## Finding a crystal with a target minimum optical phonon frequency among crystals of four elements

We search 11 crystals of four elements for a minimum optical phonon frequency of 135.9 cm⁻¹, within 4.0 cm⁻¹, and calculate the minimum optical phonon frequency for one candidate at a time with PET-OMAD-S+D3(BJ) in UPET.

From earlier calculations, I already know the bulk modulus of every candidate:

```
candidate	structure	bulk modulus (GPa)
AlGaIn4As6	P3m1	62.9
YSc2InN4	C2/m	191.0
Al2GaSb2As	I-4m2	59.5
LiInW2O8	P2	117.0
Mg2ZnCdS4	P3m1	64.8
YSc2InN4	P4mm	192.1
SbAsTe2Se	P2_1/m	51.7
Mg4TeSe2S	Pmm2	47.9
InCd2AgSe4	I-42m	56.8
GaBiTeO6	P312	142.4
GaInBN3	Cm	201.9
```

Earlier results for crystals of four elements show that those with a higher bulk modulus mostly have a higher minimum optical phonon frequency. I use this to guide the choice.

We begin the search with Mg4TeSe2S. Its minimum optical phonon frequency comes out as 40.3 cm⁻¹.

This is below the target, so we pick a crystal with a higher bulk modulus next: GaInBN3, with a bulk modulus of 201.9 GPa. It gives 134.0 cm⁻¹.

This matches 135.9 cm⁻¹ within the tolerance, so the search ends here after two runs.